## Determination of the share of Al replaced by Ga at which Al3InO6 (R3) reaches a target formation energy

The question is at which share of Al replaced by Ga the formation energy of Al3InO6 (R3) equals −2.6694 eV/atom, to within 0.0400 eV/atom. It is answered by PBEsol calculations carried out in the unnamed plane-wave code. Runs are available only at the following settings: 0, 33.3, 66.7 and 100 %.

At 66.7 %, the calculated value is −2.1110 eV/atom.

Since the value exceeds the target and a single point gives no slope, a run at 0 % follows. Result: −2.6806 eV/atom. This is within the tolerance, and the search ends.